Finding the biaxial strain in the (0001) plane that gives Si7SnC8 (P3m1) a chosen minimum direct gap

Using PBEsol in the unnamed code, we look for the biaxial strain in the (0001) plane at which Si7SnC8 (P3m1) has a minimum direct gap of 1.94 eV, give or take 0.03 eV. Only the settings -2.4, -1.2, 0, +1.2 and +2.4 % can be used for runs.

At 0 %, the first calculation gives 2.42 eV. The value is too high. With only one run we cannot tell the direction, so we try +2.4 % next and get 2.49 eV. Moving that way made things worse, so the next run is at -2.4 %, on the opposite side. It yields 1.93 eV. Since this is close enough to 1.94 eV, within the tolerance, no further runs are needed. The search took three runs in total. If one interpolates between the runs, 1.94 eV itself falls at about -2.35 %.